### Search among crystals of space group I4/mmm for a wanted density

We searched 11 crystals of space group I4/mmm for one with a density of 6.02 g/cm³, within 0.40 g/cm³, calculating the density of each candidate in turn with r2SCAN+rVV10 in VASP. The following table lists the mean atomic mass, already known for each candidate.

| candidate | mean atomic mass (u) |
|---|---|
| SiGe2 | 57.78 |
| Al2Mo | 49.97 |
| Zr2CS2 | 51.72 |
| Ba2ScGaO4F2 | 49.13 |
| PdP2 | 56.12 |
| CaC2 | 21.37 |
| Fe | 55.84 |
| Hf2Au | 184.65 |
| ZrAu2 | 161.72 |
| MoAs2 | 81.93 |
| Ni | 58.69 |

Among crystals of space group I4/mmm, earlier results indicated that the density was mostly higher where the mean atomic mass was higher. The search was guided by this.

1. Fe was taken first, and its density came out at 8.25 g/cm³.
2. The result was above the target, and we moved to a lower mean atomic mass with CaC2 (21.37 u), which gave 2.25 g/cm³.
3. A linear estimate from the last two results placed the target near a mean atomic mass of 43.03 u. The closest remaining candidate was Ba2ScGaO4F2 (49.13 u), which gave 6.03 g/cm³.

With this result close enough to 6.02 g/cm³, the search among the crystals was complete.